### Finding the biaxial strain in the (001) plane at which Pt4Si3Ge (Pm) reaches a given density

To find the biaxial strain in the (001) plane that gives Pt4Si3Ge (Pm) a density of 12.64 g/cm³ within 0.04 g/cm³, I ran PET-OMAD-S calculations in UPET. We can only run the calculations at -3, -1.5, 0, +1.5 and +3 %.

At 0 %, the first run gives 12.81 g/cm³.

The value so far is too high. Since stretching a crystal usually lowers its density, the next run was +1.5 %, which gave 12.61 g/cm³.

This lies within the tolerance of the target, which ends the search.

Exactly 12.64 g/cm³ would correspond to about +1.27 %, by interpolation between the runs.